Target: a Debye temperature of 500.78 K, within 20.00 K, among 16 crystals of space group C2/m. Each candidate is calculated in turn with PET-OMat-S in UPET.

For each candidate, the mean nearest-neighbour distance is already known from earlier calculations:

```
candidate	mean nearest-neighbour distance (Å)
TiTa4NbC4	2.1749
TiTaAl2C4	2.1560
NaLiGa8	2.6887
ScAl2Ga2N5	2.0588
Ni3RuSi8	2.3608
Hf3Co4Ni2Si6	2.3636
Zr2HfMoN4	2.2153
SiC	1.7777
Al2Ga3InN6	2.0674
HfTi2N3	2.1511
NbWMo2	2.7678
Li2IrO3	1.8832
CoNi6	2.4698
Zr2HfSn3N8	2.1395
WMo7N8	2.1670
Ag3W5	2.6492
```

As earlier results for crystals of space group C2/m show, a larger mean nearest-neighbour distance usually means a lower Debye temperature. Candidates are chosen with this in mind. A first calculation for ScAl2Ga2N5 returns 778.47 K. Next, CoNi6, picked for its larger mean nearest-neighbour distance of 2.4698 Å because the last value was too high. It returns 491.59 K. Target of 500.78 K met. This crystal is the one the search was after.